The question is at which pressure the lattice parameter c of Cd3Te2Se (P3m1) reaches 10.9237 Å, within 0.0200 Å. This is answered by calculations with PET-MAD-S 1.6 in UPET 0.3.1. The available settings are limited to 0, 1.5, 3, 4.5 and 6 GPa.

At 0 GPa, a value of 11.1467 Å is obtained.

The value so far is too high. Since pressure usually shortens the lattice parameters, the next run uses 1.5 GPa, which gives 11.0246 Å.

The linear estimate based on the last two points is about 2.7 GPa. Since 3 GPa is the nearest setting that can be used, it was run next and yields 10.9206 Å.

That lies within the tolerance, and no further runs were needed.